Among 9 films with (111) faces, the aim is to find one whose work function equals 4.685 eV to within 0.040 eV. Candidates are calculated one after another with PBE in VASP 6.6.1. Earlier calculations provide the mean nearest-neighbour distance for all candidates. These values are collected below.

```
candidate	crystal structure	film	mean nearest-neighbour distance (Å)
Ag(111)	fcc	9.6 Å	2.916
GaNi3(111)	Cu3Au type	8.3 Å	2.492
LaBi3(111)	Cu3Au type	8.7 Å	3.410
Cs2TaCl6(111)	Fm-3m	18.4 Å	2.711
Al3Sn2(111)	–	12 Å, Sn at the surface	2.855
NbRu3(111)	Cu3Au type	6.7 Å	2.676
Ni2PtSi3(111)	–	13 Å, Pt at the surface	2.279
MnNi3(111)	Cu3Au type	8.2 Å	2.485
Pd3Sn(111)	Cu3Au type	4.7 Å	2.797
```

For films with (111) faces, earlier results indicate that the mean nearest-neighbour distance and the work function mostly move in opposite directions: a larger mean nearest-neighbour distance tends to accompany a smaller value of work function. The choice of candidates follows this.

For Al3Sn2(111), the first candidate, the calculation gives 3.861 eV. Too low a value calls for a smaller mean nearest-neighbour distance, so MnNi3(111) (2.485 Å) follows. It gives 4.756 eV. A linear estimate from the last two results puts the target near a mean nearest-neighbour distance of 2.514 Å. The nearest remaining candidate is GaNi3(111) (2.492 Å), which yields 4.782 eV. Against the rule of thumb, the result for GaNi3(111) lies further from the target. The mean nearest-neighbour distance alone does not determine the outcome, so the search proceeds. To bring the value down, the next candidate is NbRu3(111), with a larger mean nearest-neighbour distance of 2.676 Å. Its result is 4.692 eV. This crystal matches the target 4.685 eV, so the search stops here after four runs.